**Finding a crystal with a given effective hole mass among crystals that contain germanium**

We searched 8 crystals that contain germanium for one with an effective hole mass of 4.184 mₑ, within 0.060 mₑ, computing the effective hole mass of each candidate in turn with PBE in Quantum ESPRESSO.

The band gap of every candidate is available from earlier calculations and is collected here.

| candidate | structure | band gap (eV) |
|---|---|---|
| Si2GeSnO8 | Pmmm | 1.9 |
| Hf2SiGeO8 | Cmm2 | 2.6 |
| Si4GeC5 | I-4m2 | 1.4 |
| ZrHfGe2O8 | C2/m | 1.4 |
| HfGeO4 | P2_1/c | 2.4 |
| Si7GeC8 | R3m | 1.7 |
| HfSi2GeO8 | Pm | 2.0 |
| Al4GeO8 | C2/m | 3.7 |

For crystals that contain germanium, earlier results show a larger effective hole mass mostly where the band gap is larger, so this trend guides the search. A first calculation for Hf2SiGeO8 yields an effective hole mass of 2.121 mₑ. Since the result is too low, we chose Al4GeO8, whose band gap is larger at 3.7 eV, and obtained 4.168 mₑ. The target, 4.184 mₑ, is thus matched within the tolerance, and the search ends with this crystal after two runs.